The task is to find the pressure at which W3MoO12 (I4mm) has a lattice parameter a of 7.411 Å. A deviation of 0.006 Å is allowed. Each run uses PBEsol in VASP. The calculations can be done only at 0, 3, 6 and 12 GPa.

We start at 0 GPa. The result is 7.524 Å.

The result so far is too high. We know that pressure usually shortens the lattice parameters. So the next run uses 6 GPa. It gives 7.467 Å.

A straight line through the last two runs reaches the target at about 11.9 GPa. The nearest available setting is 12 GPa. It gives 7.409 Å.

This result matches 7.411 Å within the tolerance. So the search is complete.

Here are all of these runs in one table. The first row is the earliest run.

```
pressure (GPa)  a (Å)
0               7.524
6               7.467
12              7.409
```